Problem: which of 11 crystals of space group Cm has a longitudinal speed of sound of 4.0 km/s within 0.1 km/s? The longitudinal speed of sound is calculated one candidate at a time with PET-OMAD-S in UPET. Values of mean atomic mass, already known for all candidates, are as follows.

| candidate | mean atomic mass (u) |
|---|---|
| Al5As3P2 | 42 |
| Sc3AlGaN5 | 30 |
| In5AsP2N2 | 74 |
| ZrHfTi2Si8 | 49 |
| Si4GeSn2PbC4 | 56 |
| Ga3SbAsP | 73 |
| TaNbC2 | 74 |
| Cu2HgSnSeS3 | 78 |
| GaIn4Sb3AsP | 100 |
| Si9Ge2Sn | 43 |
| Al3Ga3SbAs3P2 | 58 |

Among crystals of space group Cm, a higher mean atomic mass has in earlier results mostly gone with a lower longitudinal speed of sound. The choice of candidates follows this rule.

Calculation begins with Si4GeSn2PbC4, which gives 4.2 km/s. The result exceeds the target. The next candidate has a higher mean atomic mass: Ga3SbAsP (73 u), giving 4.7 km/s. Deviation: the result for Ga3SbAsP lies further from the target, although its mean atomic mass suggested otherwise. The mean atomic mass is not decisive by itself. The search is continued. Since the value lies above the target, Cu2HgSnSeS3 is chosen for its higher mean atomic mass of 78 u. It yields 4.0 km/s. The tolerance is met, and this crystal is the one looked for. The search took three runs.